At which biaxial strain in the (0001) plane does the mean nearest-neighbour distance of SnPb2SeS2 (P3m1) reach 2.987 Å, within 0.001 Å? Calculations with PBE in VASP answer this. Runs are possible only at -0.5, 0, +0.5 and +1 %.

First run: +0.5 %, giving 2.989 Å.

It is known that stretching a crystal usually moves its atoms apart. With the current value too high, that points to −0.5 %, and the run there gives 2.979 Å.

Since −0.5 % and +0.5 % bracket the target, 0 % is tried next and yields 2.984 Å.

The search ends without a match. Results for 0 % and +0.5 %, which are neighbours among the available settings, lie on either side of 2.987 Å, yet both fall outside the tolerance. The nearer one is +0.5 %, with 2.989 Å. Linear interpolation puts the target at roughly +0.30 %.